Calculations with r2SCAN in the unnamed code were used to find at which share of Sc replaced by In the density of YSc2N3 (Cmcm) came to 5.892 g/cm³, within 0.100 g/cm³. At no setting other than 0, 25, 50, 75 and 100 % was a run possible.

At 100 %, the starting point, the result was 6.423 g/cm³. The value from the first run was too high, and that run had already used a setting at the limit of the range. This left settings on one side only. The run with 50 % gave 5.332 g/cm³.

A linear estimate from the last two runs gave about 76 %, and the calculation was therefore made at 75 %, the nearest setting, yielding 5.891 g/cm³. This met the tolerance, and the search stopped after three runs.